The share of In replaced by Ga at which the lattice parameter c of In2SeS (P-6m2) reaches 16.4835 Å, within 0.0300 Å, was determined from PBE+D3(BJ) calculations performed with VASP 6.6.1. The available settings are restricted to 0, 25, 50 and 75 %.

At 75 %, a value of 15.9359 Å was obtained. The first run was performed at an end of the range of settings and fell short of the target. The remaining candidates therefore lay on one side only, and the calculation was repeated with 25 %, giving 16.3301 Å. From a straight line through the two most recent points, the target is expected at about 6 %. The run at 0 %, the nearest available setting, yielded 16.4767 Å. The target of 16.4835 Å is thus met within the tolerance, and the search was concluded after three runs.